At which share of Rb replaced by K does the volume per atom of Rb2NiO2 (I4/mmm) reach 21.8 Å³, within 0.1 Å³? Calculations with SevenNet-0+D3(BJ) in SevenNet 0.13.0 answer this. Each candidate setting must come from this list: 0, 25, 50, 75 and 100 %.

We start at 75 % and obtain 20.5 Å³. We are below the target but cannot yet tell which way to move, so the next run uses 50 % and returns 21.1 Å³. A linear estimate places the target around 21 %. We take the nearest setting, 25 %, and obtain 21.8 Å³. That meets the target of 21.8 Å³ within the tolerance, so no further runs are needed.